Goal: find the pressure at which BiSbSe3 (R3m) has a mean nearest-neighbour distance of 2.835 Å within 0.003 Å, using PBEsol calculations in VASP. At settings other than 0, 2, 4 and 8 GPa, no runs can be done.

Starting at 0 GPa yields 2.849 Å.

So far the result is too high. Because pressure usually brings the atoms closer together, the search turns to 2 GPa. The run there gives 2.833 Å.

That meets the target of 2.835 Å: 2 GPa, with 2.833 Å, after two runs.

Between the runs, an interpolation places exactly 2.835 Å at about 1.75 GPa.